# Search among bismuth-doped crystals for a given substitution energy

The question is which of 12 bismuth-doped crystals has a substitution energy of 2.64 eV, within 0.10 eV. I calculate the substitution energy with PBEsol in the unnamed code, one candidate at a time. Earlier calculations give the change in volume per atom for each candidate, as follows.

| candidate | crystal structure | defect | change in volume (%) |
|---|---|---|---|
| Mg2Si2AsP3 | C2 | Bi-doped, cell of 64 atoms | 0.9 |
| MgPbTeSe | R3m | Bi-doped, cell of 28 atoms | 0.0 |
| SrNiCuAs2 | I-4m2 | Bi-doped, cell of 25 atoms | 3.6 |
| SiS2 | I-42d | Bi-doped, cell of 48 atoms | 2.9 |
| LaNiAuSn2 | Cmme | Bi-doped, cell of 30 atoms | 0.8 |
| Sn4Pb2Se3S3 | Pm | Bi-doped, cell of 24 atoms | 1.4 |
| Mg7ZnS8 | Cmmm | Bi-doped, cell of 48 atoms | 2.6 |
| Cd2SiGeO6 | R3 | Bi-doped, cell of 40 atoms | 5.0 |
| PdPtGe | Pm | Bi-doped, cell of 27 atoms | 2.6 |
| CuAgHgSiSe4 | I-4 | Bi-doped, cell of 32 atoms | 1.7 |
| SiB3 | Imma | Bi-doped, cell of 64 atoms | 2.1 |
| Ag | P6_3/mmc | Bi-doped, cell of 48 atoms | 1.5 |

Earlier results for bismuth-doped crystals show that those with a larger change in volume per atom mostly have a higher substitution energy. I used this to guide the choice.

The first candidate is Bi-doped Cd2SiGeO6, with a substitution energy of 6.31 eV. That is too high, so the next candidate should have a smaller change in volume per atom. I chose Bi-doped SiB3, whose change in volume per atom is 2.1 %. It gives 2.72 eV. The result meets the target value 2.64 eV, so this is the crystal I was looking for.